## Setting the mean nearest-neighbour distance of TiO2 (P2_1/c) by biaxial strain in the (001) plane

Target: a mean nearest-neighbour distance of 1.9254 Å ± 0.0009 Å for TiO2 (P2_1/c). Setting varied: biaxial strain in the (001) plane. Method: PBE in SIESTA 5.4.2. Runs are available only at -1.6, -0.8, 0, +0.8 and +1.6 %.

Run 1 at -0.8 %: 1.9096 Å. Because stretching a crystal usually moves its atoms apart, a value that is too low calls for a move toward +0.8 %. That run gives 1.9259 Å.

The value falls inside the tolerance, and the search ends here. The exact target of 1.9254 Å would lie near +0.751 %, judging by interpolation between runs.